Adjusting biaxial strain in the (0001) plane to reach a chosen strain normal to the plane for RuBiO3 (R3c)

Aim: find the biaxial strain in the (0001) plane at which RuBiO3 (R3c) has a strain normal to the plane of -3.95 %, within 0.60 %. The runs use r2SCAN in VASP 6.6.1. Worth bearing in mind that runs are limited to -3, -1.5, +1.5 and +3 %.

First run at -3 %: 8.12 %. Because a crystal that is stretched in a plane usually gets thinner across it, and the current value is too high, -1.5 % is the setting to try next. It gives 3.58 %. A straight line through the last two runs reaches the target at about +1.0 %. The nearest setting available is +1.5 %, which gives -2.13 %. On a straight line through the last two results, the target would lie at about +2.5 %. The nearest setting to hand is +3 %. It gives -3.73 %. That is near enough to -3.95 %. Search finished after four runs.